At which pressure does the band gap of MgZnO2 (P3m1) come to 1.62 eV, to within 0.01 eV? We answer this question with PBE calculations in GPAW 26.7.0. Calculations are available only at the following settings: 0, 2.5, 5, 7.5 and 10 GPa.

The calculation at 0 GPa, our starting point, gives 1.51 eV.
The first run was placed at one end of the range of settings, and its result came out too low. Only settings on one side are left to try, so the search moves to 5 GPa, which gives 1.59 eV.
From a linear estimate based on the last two runs, the target should be reached at about 6.9 GPa. The run at 7.5 GPa, the nearest possible setting, gives 1.62 eV.
The result is within the tolerance, so the target of 1.62 eV is met and no further runs are needed.